Searching films that contain hafnium for a target ionisation energy

We search 9 films that contain hafnium for an ionisation energy of 6.3 eV, allowing 0.1 eV. One candidate at a time is calculated with PBE in CP2K 2026.2.

Table: mean nearest-neighbour distance for each candidate, taken from earlier calculations.

| candidate | crystal structure | film | mean nearest-neighbour distance (Å) |
|---|---|---|---|
| ZrHfSe2O2(010) | – | 7 Å, Se at the surface | 2.24 |
| HfSiO4(110) | F-43m | 8.7 Å | 1.67 |
| HfTiO4(010) | P2_1/m | 3.6 Å | 1.87 |
| HfGeO4(001) | I4_1/a | 10.4 Å | 1.85 |
| HfO2(100) | Pca2_1 | 10.5 Å | 2.00 |
| BaHfS3(11-20) | P3m1 | 4.4 Å | 2.50 |
| ZrHfO4(100) | Cmmm | 6.8 Å | 1.99 |
| CaHfTeO2(100) | I4mm | 3.8 Å | 2.21 |
| HfSnO4(010) | – | 10 Å, O at the surface | 2.02 |

Earlier results for films that contain hafnium show that those with a larger mean nearest-neighbour distance mostly have a lower ionisation energy. This guides the choice of the next candidate.

Starting with ZrHfO4(100), the ionisation energy comes out as 7.4 eV. Above the target: the next choice is CaHfTeO2(100), with a larger mean nearest-neighbour distance of 2.21 Å, giving 4.4 eV. The linear estimate from the last two results places the target near a mean nearest-neighbour distance of 2.07 Å. The closest candidate left is HfSnO4(010) (2.02 Å), which yields 7.1 eV. The search ends without a match. From the results so far and the rule that guided the search, the wanted crystal should have a mean nearest-neighbour distance between 2.02 Å and 2.21 Å. None of the untried candidates falls in that range. The closest result is that of HfSnO4(010), with 7.1 eV.